**Finding the strain along [110] under uniaxial stress that gives TiAlIrRu (P4mm) a desired density**

At which strain along [110] under uniaxial stress does the density of TiAlIrRu (P4mm) come to 10.740 g/cm³, within a tolerance of 0.008 g/cm³? To answer this, a series of PBE calculations was run in VASP 6.6.1. Calculations are available only at -1, 0, +1 and +2 %, so the answer can be given only in terms of these settings.

The search begins at +1 %, where the calculation yields 10.690 g/cm³. The value obtained so far is too low, and since stretching a crystal usually lowers its density, the next run was placed at 0 %, which gave 10.742 g/cm³. With this value inside the tolerance, the search is complete, having taken two runs in total.